We look for the pressure that brings the lattice parameter a of Ga3InTeSe3 (P3m1) to 3.8470 Å (tolerance 0.0090 Å), using MACE-MPA-0+D3(BJ) in MACE. Runs are possible only at 0, 1.5, 3 and 6 GPa.

A run at 0 GPa opens the search with 3.8694 Å.

With the value too high, the search turns to 3 GPa, because pressure usually shortens the lattice parameters. The run gives 3.7786 Å.

Since the results at 0 GPa and 3 GPa bracket the target, we try 1.5 GPa in between and get 3.8225 Å.

No setting reaches 3.8470 Å within the tolerance. 0 GPa and 1.5 GPa are neighbours, and their results bracket the target, but neither lies within the tolerance. The closest is 0 GPa, with 3.8694 Å. A straight line between the two results reaches 3.8470 Å at about 0.7 GPa.